**Formation energy among crystals that contain magnesium**

Calculations with LDA in VASP 6.6.1 are made, one candidate after another, to find which of 9 crystals that contain magnesium reaches a formation energy of -2.70 eV/atom within 0.07 eV/atom. Listed below is the mean nearest-neighbour distance of each candidate, as found in earlier calculations.

```json
[
  {"candidate": "Mg5CdO6", "structure": "Cm", "mean nearest-neighbour distance (Å)": 1.97},
  {"candidate": "MgRh2O4", "structure": "spinel", "mean nearest-neighbour distance (Å)": 2.00},
  {"candidate": "BaMgVO4", "structure": "I4mm", "mean nearest-neighbour distance (Å)": 2.01},
  {"candidate": "MgCuO2", "structure": "I4_1/amd", "mean nearest-neighbour distance (Å)": 2.00},
  {"candidate": "MgSiSb2", "structure": "R3m", "mean nearest-neighbour distance (Å)": 2.60},
  {"candidate": "Mg8S3O5", "structure": "C2", "mean nearest-neighbour distance (Å)": 2.04},
  {"candidate": "Mg2Sc2AlGaO8", "structure": "Pm", "mean nearest-neighbour distance (Å)": 1.93},
  {"candidate": "MgZn3PbS5", "structure": "R3m", "mean nearest-neighbour distance (Å)": 2.36},
  {"candidate": "Mg2Zn3CdO6", "structure": "Cm", "mean nearest-neighbour distance (Å)": 1.97}
]
```

For crystals that contain magnesium, previous results indicate that the formation energy is mostly higher where the mean nearest-neighbour distance is larger. The choice of the next candidate is based on this trend. For Mg8S3O5, the first candidate, the calculation yields -2.27 eV/atom. Since the value is too high, Mg2Sc2AlGaO8 is calculated next, its mean nearest-neighbour distance (1.93 Å) being smaller. The result is -3.30 eV/atom. A larger mean nearest-neighbour distance is called for, as the last value was too low. For BaMgVO4, with a mean nearest-neighbour distance of 2.01 Å, the calculation gives -2.73 eV/atom. This crystal therefore meets the requirement, and the search ends.